The search determines the biaxial strain in the (001) plane at which the volume per atom of Zr3HfO8 (Amm2) reaches 11.46 Å³ to within 0.01 Å³, using PBE calculations in VASP 6.6.1. The runs are restricted to -1.5, -1, -0.5 and 0 %.

Run one, at -0.5 %, gives 11.38 Å³. With the current value too low, the search moves to 0 %, because stretching a crystal usually gives it more volume. This setting gives 11.47 Å³. This meets the target within the tolerance and concludes the search. Interpolation between the runs places the exact value of 11.46 Å³ at about -0.056 %.